Crystals of space group Pmm2 with a chosen formation energy

Using Quantum ESPRESSO with PBE, the formation energy is calculated for one of 11 crystals of space group Pmm2 after another, until one comes within 0.100 eV/atom of -1.029 eV/atom.

From earlier calculations, the candidates have the following values of mean nearest-neighbour distance.

```json
[
  {"candidate": "Fe3CoNi5Pd3", "mean nearest-neighbour distance (Å)": 2.5463},
  {"candidate": "MnCoNiPd", "mean nearest-neighbour distance (Å)": 2.4992},
  {"candidate": "TiHClO", "mean nearest-neighbour distance (Å)": 1.6765},
  {"candidate": "Ta2NbAlCN3", "mean nearest-neighbour distance (Å)": 2.1282},
  {"candidate": "Nb4CN3", "mean nearest-neighbour distance (Å)": 2.2016},
  {"candidate": "TiCo3Ni3W", "mean nearest-neighbour distance (Å)": 2.5168},
  {"candidate": "ZrTaSi2", "mean nearest-neighbour distance (Å)": 2.6717},
  {"candidate": "HfMoN2", "mean nearest-neighbour distance (Å)": 2.2192},
  {"candidate": "LiTi2AlO6", "mean nearest-neighbour distance (Å)": 1.8017},
  {"candidate": "Mg2ScTaO6", "mean nearest-neighbour distance (Å)": 1.9269},
  {"candidate": "Sr2HfTiO6", "mean nearest-neighbour distance (Å)": 2.0974}
]
```

For crystals of space group Pmm2, earlier results point to a simple pattern: the mean nearest-neighbour distance and the formation energy tend to rise together. A larger mean nearest-neighbour distance mostly means a higher formation energy, and the choice follows from that. The first candidate is TiHClO, and its formation energy comes out as -1.275 eV/atom. That is too low, so the next candidate has a larger mean nearest-neighbour distance: LiTi2AlO6, with 1.8017 Å. It gives -2.710 eV/atom. The result for LiTi2AlO6 moved away from the target, against the rule of thumb, so the mean nearest-neighbour distance is not all that counts. The search goes on. To bring the value up, a crystal with a larger mean nearest-neighbour distance is needed. HfMoN2, with a mean nearest-neighbour distance of 2.2192 Å, gives -1.004 eV/atom. That matches -1.029 eV/atom within the tolerance, so this crystal is the one sought, found after three runs.